Al4C3 (R-3m): strain along [1-100] under uniaxial stress required for a given mean nearest-neighbour distance

The strain along [1-100] under uniaxial stress at which the mean nearest-neighbour distance of Al4C3 (R-3m) equals 1.950 Å, to within 0.001 Å, is found by calculations in VASP with optB88-vdW. Only the following settings are available for calculation: -4.5, -3, -1.5 and 0 %.

A first calculation at 0 % returns 1.972 Å. The value so far is too high. Since stretching a crystal usually moves its atoms apart, the next run uses -3 %. It gives 1.956 Å.

A straight line through the last two runs reaches the target at about -4.1 %. The nearest available setting is -4.5 %, which gives 1.950 Å. This meets the target 1.950 Å within the tolerance. The search ends, having taken three runs.